## Among crystals that contain nitrogen: which crystal has the minimum direct gap we need

We look for a minimum direct gap of 0.967 eV, within 0.060 eV, among 9 crystals that contain nitrogen. The minimum direct gap is calculated with rev-vdW-DF2 in Quantum ESPRESSO, one candidate at a time. First, the formation energy of every candidate. Earlier calculations give these values:

```
candidate          formation energy (eV/atom)
AlB2N3 (P6_3/mmc)                      0.0915
B3AsN2 (R32)                          -0.5306
BSbN2 (P3m1)                           0.3838
GaB3P2N2 (P-6m2)                       0.1089
B3PN2 (R32)                           -0.6607
AgBiNCl (R3m)                          0.0819
AlB3SbN3 (Imm2)                       -0.4437
GaB5P2N4 (Cm)                         -0.3452
BN (R3m)                              -1.3531
```

Earlier results give us a rule of thumb for crystals that contain nitrogen. When the formation energy is higher, the minimum direct gap is mostly smaller. This guides which candidate we try.

First candidate: AlB2N3. Its minimum direct gap is 2.351 eV.

Too high. The next candidate should have a higher formation energy. We choose BSbN2, whose formation energy is 0.3838 eV/atom, and get 0.929 eV.

This is the crystal we were looking for.